The task is to pick out, among 10 crystals that contain oxygen, one with a density of 8.0 g/cm³, within 0.2 g/cm³. Each candidate is calculated in turn with PET-OMat-S in UPET 0.3.1.

Each candidate comes with a known mean atomic mass, collected in the table below.

| candidate | structure | mean atomic mass (u) |
|---|---|---|
| Li2CO3 | P6_3/m | 12 |
| FeNiC2O6 | R-3 | 23 |
| Li2FeO4 | Cmcm | 19 |
| TaNbAg2O6 | R3 | 59 |
| GaInCu2O4 | P-3m1 | 47 |
| BaYCuRuO5 | P4mm | 52 |
| Na2CO3 | C2/m | 18 |
| LiNiO2 | C2/m | 24 |
| LiVC2O6 | R32 | 18 |
| WPbO4 | I4_1/a | 76 |

Past results for crystals that contain oxygen suggest that a higher mean atomic mass mostly comes with a higher density. The search leans on that tendency when picking candidates. The first candidate is BaYCuRuO5, and its density comes out at 6.5 g/cm³. The result falls short, which calls for a crystal with a higher mean atomic mass. The choice falls on TaNbAg2O6, at 59 u, and the calculation gives 7.7 g/cm³. Being too low, the result points towards a higher mean atomic mass, so WPbO4 is tried next. Its mean atomic mass is 76 u, and it yields 8.0 g/cm³. That falls inside the tolerance, so this is the crystal the search set out to find.